Goal: find the thickness of a film with (110) faces at which the minimum direct gap of GaSb (zinc blende) reaches 0.53 eV, within 0.05 eV. Calculations with PBE in VASP 6.6.1 answer this. Calculations are available at 4.4, 8.8, 13.2 and 17.6 Å and at no other settings.

The first run, at 8.8 Å, gives 0.83 eV.

That is too high, and one run does not show which way to go, so a second run is made at 17.6 Å. It gives 0.37 eV.

Target bracketed by 8.8 Å and 17.6 Å. Next run at 13.2 Å, between them: 0.52 eV.

This is within the tolerance, so the search ends.